The target is a volume per atom of 22.40 Å³ for WMoTe2Se2 (P3m1), with a tolerance of 0.04 Å³. We vary the biaxial strain in the (0001) plane and calculate each setting with PBE+D3(BJ) in VASP 6.6.1. Keep in mind that calculations can be run only at 0, +0.75, +1.5 and +2.25 %, so the answer has to be one of these settings.

We start at 0 % and obtain 21.86 Å³. The result so far is too low, and stretching a crystal usually gives it more volume. On that basis the search continues with +0.75 %, which returns 22.12 Å³. The last two points, joined by a straight line, suggest about +1.56 %. We take the nearest available setting, +1.5 %, which gives 22.38 Å³. This is within the tolerance, so the search ends here.

The table below lists all of the runs described above, in the order in which they were made.

```
strain (%)  volume per atom (Å³)
0                          21.86
0.75                       22.12
1.5                        22.38
```